**Determination of the biaxial strain in the (001) plane yielding a specified density for W2MoSe3S3 (Cm)**

A density of 7.99 g/cm³, within 0.02 g/cm³, was sought for W2MoSe3S3 (Cm) by varying the biaxial strain in the (001) plane. All runs were performed with PBE+D3(BJ) in GPAW 26.7.0. Only the values -1.5, -0.75, 0, +0.75 and +1.5 % can be sampled in the calculations.

At 0 %, the first calculation yielded 7.89 g/cm³. The result up to this point was too low. This, together with the fact that stretching a crystal usually lowers its density, led to -1.5 % being calculated next, and 8.06 g/cm³ was obtained.

A straight line through the last two runs reaches the target at about -0.88 %. The nearest available setting, -0.75 %, gave 7.98 g/cm³. The value agrees with the target of 7.99 g/cm³ within the tolerance, and the search was therefore stopped after three runs.